The question is which of 10 crystals with the spinel structure that contain oxygen has a band gap of 3.02 eV, within 0.20 eV. The band gap is calculated one candidate at a time with r2SCAN in GPAW.

The volume per atom of each candidate is known from earlier calculations. The values are listed below.

\begin{tabular}{lr}
\hline
candidate & volume per atom (Å³) \\
\hline
CaCo2O4 & 10.7 \\
MnFe2O4 & 10.9 \\
CdRh2O4 & 12.3 \\
V2MnO4 & 11.0 \\
MgAl2O4 & 9.5 \\
ZnRh2O4 & 11.2 \\
CdAl2O4 & 10.6 \\
MgGa2O4 & 10.5 \\
MnGa2O4 & 10.9 \\
MgTi2O4 & 10.8 \\
\hline
\end{tabular}

The choice of candidates follows a trend seen in earlier results for crystals with the spinel structure that contain oxygen. In these, a larger volume per atom usually comes with a smaller band gap.

We start with MgAl2O4. The calculation gives 6.15 eV. Too high, so we move to a larger volume per atom. The candidate is CdAl2O4, at 10.6 Å³. The calculation yields 3.37 eV. A straight line through the last two results puts the target at a volume per atom of about 10.7 Å³. Of the crystals left, CaCo2O4 comes nearest with 10.7 Å³, and it gives 1.69 eV. The search ends here without a match. The results so far and the search rule place the wanted crystal at a volume per atom between 10.6 Å³ and 10.7 Å³. None of the untried candidates has a volume per atom in that range. The closest result was that of CdAl2O4, at 3.37 eV.